Which of 9 crystals that contain oxygen has an electronic permittivity of 3.95, within 0.06? The electronic permittivity is calculated with PBEsol+D3(BJ) in VASP 6.6.1 for one candidate at a time. The geometries had been optimized with r2SCAN prior to the calculations reported here.

The following table reports the band gap of each candidate from earlier calculations.

| candidate | band gap (eV) |
|---|---|
| K2BrClO6 (R3m) | 4.39 |
| AlCuO2 (P6_3/mmc) | 1.96 |
| Al3InO6 (R-3) | 3.77 |
| Al2O3 (R-3c) | 6.15 |
| MgAl2O4 (spinel) | 5.29 |
| SrSiO3 (cubic perovskite) | 2.87 |
| KBrO3 (R3m) | 3.75 |
| Sr2SiGeO6 (Fm-3m) | 1.32 |
| SrBi2O6 (P-31m) | 1.32 |

For crystals that contain oxygen, earlier results indicate that the band gap and the electronic permittivity mostly move in opposite directions: a larger band gap tends to accompany a smaller value of electronic permittivity. The choice of candidates follows this.

1. For Al3InO6, the first candidate, the calculation gives 3.48.
2. This result is too low, so the next candidate has a smaller band gap: SrSiO3, with 2.87 eV. It gives 3.98.

This is the crystal that was looked for, and the search ends.